I looked for the strain along [110] under uniaxial stress at which GaP (zinc blende) has a transverse strain of 0.3 %, allowing 0.1 % either way, using SevenNet-0 in SevenNet 0.13.0. As it stands, we can compute results at -2, -1, +1 and +2 % and at no other settings.

I began at −2 %, which gave 0.6 %. It is known that a crystal that is stretched in one direction usually shrinks across it. As the value was too high, the next run used +1 %, and the result was −0.3 %. A linear estimate from the last two runs places the target at about −1.0 %. I ran the nearest available setting, −1 %, and obtained 0.3 %. As this is within the tolerance, no further runs were needed. The search took three runs in total.